Runs with PBE in VASP 6.6.1 are used to locate the share of Y replaced by La at which the volume per atom of YAl2 (cubic Laves) equals 20.66 Å³, within 0.10 Å³. Only the following settings are open for runs: 0, 25, 50, 75 and 100 %.

Initial setting 0 %. Result: 20.34 Å³.

The starting setting was the end of the available range, and its value was too low. The search can move in one direction only. Next: 50 %, giving 21.50 Å³.

From a linear estimate through the last two points, the target lies at about 14 %. The nearest setting available is 25 %, which gives 20.91 Å³.

Search ended without a match. The results for 0 % and 25 %, which are neighbouring settings, lie on either side of 20.66 Å³, both outside tolerance. 25 % is closest at 20.91 Å³. Interpolated setting for the target: about 14 %.